# Controlling the mean nearest-neighbour distance of Cu2O (Pn-3m) with the share of Cu replaced by Ag: a worked exercise

Exercise: find the share of Cu replaced by Ag for which the mean nearest-neighbour distance of Cu2O (Pn-3m) equals 1.86 Å to within 0.01 Å. We use optB88-vdW, as implemented in SIESTA. The calculations are limited to the settings 0, 25, 75 and 100 %.

Start with a run at 100 %. This gives 2.08 Å. The first setting lies at the end of the range. Its value is too high. So the search continues on the one side that is left, with 25 %. This gives 1.91 Å. A linear estimate from the last two runs gives about 3 %. The nearest setting we can use is 0 %. There the value is 1.86 Å. The result agrees with the target 1.86 Å within the tolerance. We stop after three runs.